The question here is at which pressure the lattice parameter c of Ag2GePbO4 (P-3m1) reaches 12.924 Å, within 0.001 Å. I answered it with r2SCAN calculations in the unnamed code. Keep in mind that we can run it at 0, 2, 4 and 6 GPa, and at no other setting.

Starting at 0 GPa, the result was 12.896 Å. The first run was at one end of the available settings, and its result came out too low. That leaves only the settings on one side, so the next run used 4 GPa, which gives 12.915 Å. Drawing a straight line through the last two results puts the target at roughly 5.9 GPa. The closest setting I could use was 6 GPa, and it gave 12.924 Å. That meets the target within the tolerance, so there was no need to go further. In all, the search used three runs.